For BaCuSnO4 (I4mm), we search for the pressure that yields a mean nearest-neighbour distance of 2.0959 Å within 0.0020 Å, running PBEsol calculations in VASP 6.6.1. We restrict the runs to 0, 2.5, 5 and 10 GPa, and no intermediate settings are computed.

Starting at 0 GPa, we find 2.1058 Å. The current result is too high, and pressure usually brings the atoms closer together. The next run therefore uses 5 GPa and yields 2.0857 Å. The two most recent runs define a straight line that meets the target at about 2.5 GPa. The run at 2.5 GPa, the nearest available setting, gives 2.0953 Å. This meets the target of 2.0959 Å within the tolerance, so no further runs are needed.